# A crystal with the wanted maximum zone-centre phonon frequency without LO shift among crystals that contain chlorine

Here is the search for a maximum zone-centre phonon frequency without LO shift of 601.02 cm⁻¹, within 10.00 cm⁻¹, among 11 crystals that contain chlorine. Each candidate was calculated in turn with LDA in Quantum ESPRESSO. Here is the mean nearest-neighbour distance for each candidate, taken from earlier calculations:

```
candidate                   mean nearest-neighbour distance (Å)
Li3ClO (Pm-3m)                                           2.0427
Na3ClO (Pm-3m)                                           2.3784
CaCl2 (fluorite)                                         2.8220
PbClF (half-Heusler)                                     2.7732
YClO (P4/nmm)                                            2.4571
LiICl2 (R-3m)                                            2.3115
BaCaCl2F2 (P4mm)                                         2.5936
CaTlCl3 (cubic perovskite)                               2.8011
LaClO (P4/nmm)                                           2.5859
AgCl (rock salt)                                         2.6749
CaClF (half-Heusler)                                     2.6063
```

Earlier results for crystals that contain chlorine show that those with a larger mean nearest-neighbour distance mostly have a lower maximum zone-centre phonon frequency without LO shift, so I used that to guide the choice.

AgCl came first and gave 131.81 cm⁻¹. With the result too low, LiICl2 came next because of its smaller mean nearest-neighbour distance (2.3115 Å). It gave 443.25 cm⁻¹. The last two results, joined by a straight line, point to a mean nearest-neighbour distance of about 2.1274 Å. Among those left, Li3ClO is closest with 2.0427 Å. Its result was 601.39 cm⁻¹. That puts it within the tolerance, so I stopped the search with this crystal.